The target is an electron affinity of 2.02 eV ± 0.10 eV. Among 9 films that contain tin, candidates are calculated one by one using HSE06 (unnamed code). Structural relaxation was performed with PBE before the property calculations. The band gap of the candidates, known from previous calculations, is listed below.

```
candidate          crystal structure                    film  band gap (eV)
Mg2SnO4(100)                    Pbam                  10.4 Å           3.29
Mg2TiSnO6(0001)                    –  9 Å, Sn at the surface           3.59
MgSnO3(11-20)                    R-3                  10.7 Å           2.78
RbTlSnF6(11-20)                 P3m1                   9.3 Å           6.19
Sn4PbTe2S3(11-20)                R3m                   8.6 Å           1.42
Sr2HfSnO6(100)                  I4/m                   5.8 Å           4.29
SnO2(100)                   P4_2/nmc                  14.4 Å           1.65
HfSnO4(010)                     Cmmm                  10.4 Å           2.87
ZnSnN2(100)                   Pca2_1                  14.8 Å           0.65
```

The selection is guided by earlier results for films that contain tin: in these, the electron affinity mostly falls as the band gap rises.

The first candidate, Sn4PbTe2S3(11-20), gives an electron affinity of 3.40 eV. The next candidate, Mg2SnO4(100), has a larger band gap of 3.29 eV, chosen because the last result was too high. Its result is 4.38 eV. Mg2SnO4(100) departs from the assumed trend, so factors other than band gap also contribute. The search continues. The next candidate, Sr2HfSnO6(100), has a larger band gap of 4.29 eV, chosen because the last result was too high. Its result is 2.05 eV. This crystal meets the criterion. The search ends after three runs.